The question is simple to state: what pressure gives AgSiB (P6_3/mmc) a lattice parameter c of 7.8922 Å, to within 0.0200 Å? Calculations with PBEsol in Quantum ESPRESSO 7.5 provide the answer. The settings at which I am able to carry out runs are 0, 2.5, 5, 7.5 and 10 GPa.

At 2.5 GPa the calculation gives 7.9902 Å. My result is too high at this point. Since pressure usually shortens the lattice parameters, the next setting should be 7.5 GPa. It gives 7.8096 Å. A straight line through the last two runs reaches the target at about 5.2 GPa. The nearest setting available is 5 GPa, which gives 7.8947 Å. The result is close enough to the target, so I end the search after three runs.